Pressure needed for a target minimum direct gap in CO2 (Pnma)

Target: a minimum direct gap of 12.19 eV for CO2 (Pnma), within 0.01 eV. Setting varied: pressure. Method: DD-RSH-CAM in VASP. The structures used here come from an earlier relaxation with HSE06+D3. Values are available at 0, 0.5, 1, 1.5 and 2 GPa. Other settings have no entries.

We start at 0 GPa. This gives 12.44 eV. The first run used a setting at one end of the range. Its result was too high. Only settings on one side are left. The next run uses 0.5 GPa and gives 12.36 eV. By a straight line through the last two points, the target lies at about 1.56 GPa. Nearest setting: 1.5 GPa. Result: 12.23 eV. Drawing a straight line through the last two results puts the target near 1.81 GPa. The closest setting we can use is 2 GPa. The result is 12.19 eV. The target is met within the tolerance. The search ends after four runs.